## Finding the biaxial strain in the (0001) plane that gives Ga3InO6 (R3) a chosen minimum direct gap

Which biaxial strain in the (0001) plane gives Ga3InO6 (R3) a minimum direct gap of 2.327 eV, within 0.009 eV? To find out, we calculate the minimum direct gap with PBEsol+D3(BJ) in SIESTA 5.4.2 at several settings. The atomic positions and cell shapes come from an earlier relaxation with PBEsol. We can carry out runs at -2.4, -1.6, -0.8 and 0 % and at no other settings.

We begin at 0 % and obtain 2.199 eV.

Starting at an end of the range gave a value that was too low. That leaves a single direction to search in, and the next choice is -1.6 %. It yields 2.328 eV. This is within the tolerance, and the search ends here after two runs.